The aim is the share of In replaced by Al at which GaInAs2 (P3m1) has a lattice parameter c of 6.7201 Å, to within 0.0100 Å. Calculations use PBE in the unnamed code. Runs are restricted to 0, 25, 50, 75 and 100 %, and the search is confined to these settings.

First, 0 %: the run gives 6.9509 Å. The search began at the limit of the available settings, and the result there was too high. With only one direction left open, the next run took 25 % and returned 6.8719 Å. A straight line through the last two runs reaches the target at about 73 %. The nearest available setting, 75 %, gives 6.7240 Å. Since the result is within the tolerance, the search ends.